# Search over biaxial strain in its plane for the minimum direct gap of SnO (single layer)

Goal: find the biaxial strain in its plane at which the minimum direct gap of SnO (single layer) reaches 2.744 eV, within 0.030 eV. Calculations with PBE in VASP 6.6.1. The grid of settings is fixed at -2, -1, 0, +1 and +2 %, so every run has to use one of these.

Starting at 0 %: 3.038 eV. The value is above target. To find the direction, a second run at +1 % gives 2.897 eV.

Straight-line estimate: +2.1 %. Next run at +2 %, the nearest available, returns 2.736 eV. The target is met within tolerance after three runs. No further runs.

The table below lists every run from this entry in order of execution.

| strain (%) | minimum direct gap (eV) |
|---|---|
| 0 | 3.038 |
| 1 | 2.897 |
| 2 | 2.736 |